At which pressure does the density of Ni2Pd (P6_3/mmc) reach 10.321 g/cm³, within 0.020 g/cm³? This is answered by calculations with PBEsol in VASP 6.6.1. Only the settings 0, 2.5, 5 and 7.5 GPa can be computed.

The search starts at 7.5 GPa. The result there is 10.563 g/cm³.

So far the value is too high. It is known that pressure raises the density. The search therefore moves to 2.5 GPa, with the result 10.325 g/cm³. The target is reached within the tolerance after two runs, and the search ends here.